## Search over biaxial strain in the (100) plane for a target strain normal to the plane of BaHfFe2Si2 (P4mm)

Which biaxial strain in the (100) plane gives BaHfFe2Si2 (P4mm) a strain normal to the plane of -0.52 % within 0.06 %? Calculations with PBE in GPAW answer this. Only -1.6, -0.8, +0.8 and +1.6 % can be used as settings for the runs.

The first run, at +0.8 %, gives -0.34 %.

The search moves to +1.6 %, because the value is too high and a crystal that is stretched in a plane usually gets thinner across it. The result there is -0.66 %. Between the neighbouring settings +0.8 % and +1.6 %, the result crosses -0.52 %, but neither setting lands within the tolerance. The nearest result is -0.66 %, at +1.6 %. Interpolating linearly between the two gives about +1.25 % for the target.